The goal is to find, among 15 crystals that contain nitrogen, a crystal whose effective hole mass is 1.436 mₑ to within 0.040 mₑ. The effective hole mass was computed with LDA in SIESTA 5.4.2, candidate by candidate. For the geometries, I used structures that had already been relaxed with r2SCAN, a different method.

These are the band gap values from earlier calculations, one per candidate:

```
candidate	structure	band gap (eV)
Sc2Al3BN6	Cm	2.8
ScAl2In3N6	C2	1.7
B2PN	Pmn2_1	0.5
Zn5CdW2N8	P1	2.4
ZnCd2WN4	Pc	1.5
Al2B3P2N3	Cm	0.8
Y2ScInN4	Cccm	0.7
Y2ScAlInN5	Imm2	0.7
Y2In3BN6	Cm	0.6
InAlN2	Pna2_1	1.8
Ga5InN6	P3m1	0.8
AlIn2BN4	Pm	1.1
Y3AlInN5	Imm2	0.8
Si5GeN8	Pm	3.9
Sc3GaN4	C2/m	0.5
```

Among crystals that contain nitrogen, the earlier data show band gap and effective hole mass mostly rising together: a larger band gap usually means a larger effective hole mass. The choice of candidates follows that.

I started with ZnCd2WN4, which gives 1.292 mₑ. Too low means going to a larger band gap. For InAlN2 (band gap 1.8 eV) the result is 0.529 mₑ. InAlN2 went in the opposite direction to what the band gap suggested, so the band gap is only a rough guide. Since the result is below the target, I picked a crystal with a larger band gap, Sc2Al3BN6 with 2.8 eV, and got 3.625 mₑ. Going by a straight line through the last two results, the target sits at roughly 2.1 eV in band gap. Next is Zn5CdW2N8 (2.4 eV), the closest match left, at 1.416 mₑ. This crystal fits 1.436 mₑ, which means the search is over after four runs.